Among 10 crystals that contain lutetium, one with a band gap of 5.261 eV within 0.200 eV is sought. HSE06 calculations in the unnamed code, one candidate at a time. Structures were relaxed beforehand with PBEsol.

The candidates with their known mean atomic mass:

```
candidate  structure  mean atomic mass (u)
LuScTa2O8         Cm                    59
Lu2Cl3F3       P-6m2                    64
Lu2Y2O        P4/mmm                   109
LuHO2           Pa-3                    52
BaLuIO2         Cmcm                    94
LaLuIn2O6        R32                    64
Lu2Si2O7        C2/m                    47
LuAl2GaO6         R3                    39
LuNbO4         P-4m2                    55
LuBi2ClO4     P4/mmm                    87
```

Earlier results for crystals that contain lutetium show that a higher mean atomic mass mostly goes with a smaller band gap. This guides the choice of candidates. LaLuIn2O6 first. Its band gap comes out as 4.213 eV. Since the target is undershot, the next candidate is LuHO2, whose mean atomic mass is lower at 52 u, and it returns 6.556 eV. The last two results, joined linearly, point to a mean atomic mass of about 59 u. Of those left, LuScTa2O8 is closest (59 u). Result 5.279 eV. Close enough to 5.261 eV, so this is the crystal sought.